Which of the 9 crystals of space group P3m1 has a maximum zone-centre phonon frequency without LO shift of 642 cm⁻¹, to within 20 cm⁻¹? Calculations with LDA in the unnamed plane-wave code answer this, taking one candidate at a time.

The table lists the bulk modulus of each candidate as obtained in earlier calculations.

| candidate | bulk modulus (GPa) |
|---|---|
| TiSiC2 | 199.54 |
| Zn6TeSe3S2 | 71.36 |
| Hg6TeSe3S2 | 57.20 |
| Mg2ZnCdO4 | 129.75 |
| ScInN2 | 87.74 |
| TiTaNbC3 | 321.85 |
| ZrPCl | 33.99 |
| CaZnO2 | 109.39 |
| Cd6TeSe3S2 | 57.53 |

The choice is guided by earlier results for crystals of space group P3m1, in which a higher bulk modulus was mostly accompanied by a higher maximum zone-centre phonon frequency without LO shift.

Run 1: Zn6TeSe3S2, 333 cm⁻¹.

Too low. Next: TiSiC2, with a higher bulk modulus (199.54 GPa). Result: 837 cm⁻¹.

From a straight line through the two latest results, the bulk modulus sought is about 149.95 GPa, so Mg2ZnCdO4, whose bulk modulus of 129.75 GPa is nearest among those remaining, is calculated next. It gives 638 cm⁻¹.

With this result the crystal matches the target of 642 cm⁻¹ within the tolerance, and the search stops.